Here we want to know what biaxial strain in the (010) plane brings the volume per atom of GeSnSe2 (Pmn2_1) to 25.04 Å³, within a tolerance of 0.04 Å³. Each step is a calculation with rev-vdW-DF2 using VASP. For this question, the allowed settings are -2.25, -1.5, -0.75 and 0 %. A run at any other setting is not possible.

At 0 %, the first run comes out at 25.32 Å³. So far the value is too high. Since stretching a crystal usually gives it more volume, the next setting should lie on the side this points to, so we try −0.75 %. It gives 25.02 Å³. We are now within the tolerance, which ends the search after two runs. For a finer answer, interpolation between the runs puts exactly 25.04 Å³ at roughly −0.700 %.